### Dependence of the distance to the site's neighbours of ZrO2 (P4_2/nmc) on the share of O replaced by N

The question here is which share of O replaced by N gives ZrO2 (P4_2/nmc) a distance to the site's neighbours of 2.090 Å, within 0.003 Å. It is answered by a series of MACE-MPA-0 calculations in MACE. Calculations are available only at the settings 0, 6.25, 12.5 and 25 %.

The initial run is made at 25 % and gives 2.161 Å. First run: extreme setting, value too high. Only the settings on one side remain, so 6.25 % comes next. Result: 2.106 Å. A straight line fitted to the previous two runs crosses the target at about 0.8 %. The next calculation uses the closest available setting, 0 %, and yields 2.091 Å. That result is within the tolerance, and the search is complete after three runs.

The following table summarizes every run in the order in which it was performed.

```json
[
  {"share replaced (%)": 25, "mean distance to neighbours (Å)": 2.161},
  {"share replaced (%)": 6.25, "mean distance to neighbours (Å)": 2.106},
  {"share replaced (%)": 0, "mean distance to neighbours (Å)": 2.091}
]
```